Target longitudinal speed of sound 6.76 km/s, tolerance 0.10 km/s, among 15 crystals of four elements. Calculations one candidate at a time, PET-OMAD-S in UPET.

The table gives the known mean atomic mass of each candidate.

```
candidate           mean atomic mass (u)
MgCdC2O6 (R-3)                     25.67
ZrHf2Ti2N5 (C2/m)                  61.40
Cd6Te3Se2S (Pm)                   103.94
MgZn3Te2S2 (P3m1)                  67.47
HfTaWC3 (P3m1)                     96.55
Zr2Hf2TiN5 (I4mm)                  65.73
Al2GaSb2P (P3m1)                   66.36
Ga2In2Sb3P (R3m)                   95.67
AlWPC (P3m1)                       63.45
YSc2AlN4 (Pmmm)                    32.73
ZnAlInSe4 (I-4)                    74.72
Ti2TaVMo2 (Pmma)                   86.59
CsK3I2Cl2 (I4/mmm)                 71.86
TiTa2W2C5 (C2/m)                   83.75
TaNb3Si2C6 (P3m1)                  48.99
```

Guide for the search: in crystals of four elements, earlier results pair a higher mean atomic mass mostly with a lower longitudinal speed of sound. First run on ZnAlInSe4: 3.59 km/s. Being below the target, this result points to a crystal with a lower mean atomic mass. YSc2AlN4, whose mean atomic mass is 32.73 u, gives 8.84 km/s. A linear estimate through the last two points gives a mean atomic mass of about 49.37 u. Candidate TaNb3Si2C6 (48.99 u) is nearest and gives 6.80 km/s. The target was 6.76 km/s, and this crystal meets it. Search stopped after three runs.